The target is a minimum direct gap of 1.72 eV, within 0.10 eV. The candidates are 10 crystals that contain calcium. They are calculated one after the other with PBEsol in VASP 6.6.1.

Below are the candidates with their mean nearest-neighbour distance, taken from earlier calculations.

<table>
<tr><th>candidate</th><th>structure</th><th>mean nearest-neighbour distance (Å)</th></tr>
<tr><td>CaMg2CdSe4</td><td>Cm</td><td>2.607</td></tr>
<tr><td>Ca2PI</td><td>R-3m</td><td>2.953</td></tr>
<tr><td>CaZrO2F2</td><td>R3m</td><td>2.159</td></tr>
<tr><td>SrCaZr2O6</td><td>Pmm2</td><td>2.125</td></tr>
<tr><td>Ca2IN</td><td>R-3m</td><td>2.670</td></tr>
<tr><td>Ca6P2TeC</td><td>P4/mmm</td><td>2.836</td></tr>
<tr><td>CaYGaO4</td><td>I4mm</td><td>2.014</td></tr>
<tr><td>Ca2HfTiO6</td><td>P4/mmm</td><td>2.102</td></tr>
<tr><td>CaC2</td><td>I4/mmm</td><td>1.688</td></tr>
<tr><td>Ca2PbO4</td><td>Pbam</td><td>2.231</td></tr>
</table>

We rely on a trend seen in crystals that contain calcium. There, the minimum direct gap is mostly smaller when the mean nearest-neighbour distance is larger. The trend applies only to crystals that contain calcium.

Ca6P2TeC is calculated first and gives 0.16 eV. The result is below the target, so we pick a crystal with a smaller mean nearest-neighbour distance. This is Ca2PbO4, with 2.231 Å. It yields 1.77 eV. This crystal meets the target. No further candidates are needed.